**Setting the minimum direct gap of K2Na2I2O (I4/mmm) through the choice of pressure**

Task: find the pressure at which K2Na2I2O (I4/mmm) has a minimum direct gap of 3.161 eV ± 0.020 eV, using HSE06@PBE in GPAW 26.7.0. Before the property calculations, each structure was relaxed with PBEsol. Only 0, 1, 2 and 4 GPa are available as settings for the runs.

The run at 0 GPa comes first and returns 2.984 eV.

An extreme setting was tried first. Its result falls short of the target, which leaves settings on one side only. Next: 2 GPa, with 3.099 eV.

A straight line through the last two results points to roughly 3.1 GPa. We take 4 GPa, the nearest setting available, and get 3.195 eV.

Between the neighbouring settings 2 GPa and 4 GPa the result passes 3.161 eV, yet both miss the tolerance. The nearer is 4 GPa at 3.195 eV, and interpolating between them gives roughly 3.3 GPa.